Locating a wanted density of states near the Fermi level among films that contain arsenic

One candidate at a time, PBEsol calculations in GPAW give the density of states near the Fermi level of 13 films that contain arsenic, with the aim of reaching 0.51 states/eV per atom within 0.02 states/eV per atom.

The following table lists the mean nearest-neighbour distance of each candidate, taken from earlier calculations.

| candidate | crystal structure | film | mean nearest-neighbour distance (Å) |
|---|---|---|---|
| TaNbAsP(010) | Imm2 | 3.4 Å | 2.4389 |
| RuAs(001) | Pnma | 6.3 Å | 2.4349 |
| Co2AsP(010) | Pmn2_1 | 15.6 Å | 2.2348 |
| ZrCuSiAs(100) | P4/nmm | 7.3 Å | 2.4843 |
| MgCuAs(001) | P4/nmm | 18.7 Å | 2.5914 |
| NbSiAs(100) | P4/nmm | 8.7 Å | 2.5631 |
| Sb3As(0001) | – | 15 Å, As at the surface | 2.8569 |
| SrAl2GaAs(11-20) | P3m1 | 6.4 Å | 2.6782 |
| AlWAs(110) | I4mm | 11.6 Å | 2.5983 |
| BaCu2AsP(101) | – | 8 Å, P at the surface | 2.4884 |
| Ta3As2P(010) | Imm2 | 10.2 Å | 2.5193 |
| GaCuPtAs(11-20) | P3m1 | 7.6 Å | 2.4059 |
| Mo2AsP(100) | Pmn2_1 | 8.2 Å | 2.4092 |

Since earlier results for films that contain arsenic show that those with a larger mean nearest-neighbour distance mostly have a lower density of states near the Fermi level, the mean nearest-neighbour distance of each candidate offered a guide to where its density of states near the Fermi level would lie.

The first result is that of Ta3As2P(010): 0.46 states/eV per atom. The result lies below the target. The next candidate therefore has a smaller mean nearest-neighbour distance: ZrCuSiAs(100), at 2.4843 Å, which gives 0.51 states/eV per atom. With this, the search has found the crystal it was looking for after two runs.